### Selecting a crystal by minimum direct gap from a set of crystals of two elements

We want to find, among 12 crystals of two elements, a crystal with a minimum direct gap of 3.07 eV, allowing 0.20 eV either way. The minimum direct gap is calculated one candidate after another with r2SCAN in Quantum ESPRESSO. The crystal structures used here had been relaxed beforehand with another method, rev-vdW-DF2.

The mean atomic mass is already known for every candidate and is listed in the table below.

| candidate | mean atomic mass (u) |
|---|---|
| BN (Fmm2) | 12 |
| BP (Fmm2) | 21 |
| BN (wurtzite) | 12 |
| SiC (P-6m2) | 20 |
| MoO3 (Pnma) | 36 |
| MoO3 (P2_1/m) | 36 |
| SiC (R3m) | 20 |
| MoO3 (Cmcm) | 36 |
| BN (NiAs type) | 12 |
| BN (rock salt) | 12 |
| SiC (wurtzite) | 20 |
| SrBr2 (rutile) | 82 |

For crystals of two elements, earlier results indicate that mean atomic mass and minimum direct gap mostly run against each other. A higher mean atomic mass tends to mean a smaller value of minimum direct gap, and we let this steer the search. First we calculate SiC (wurtzite) and obtain a minimum direct gap of 4.42 eV. The value lies above the target, so the next candidate should have a higher mean atomic mass. We take MoO3 (Pnma), with 36 u, and obtain 3.00 eV. We have therefore found the crystal we were looking for, after two runs in total.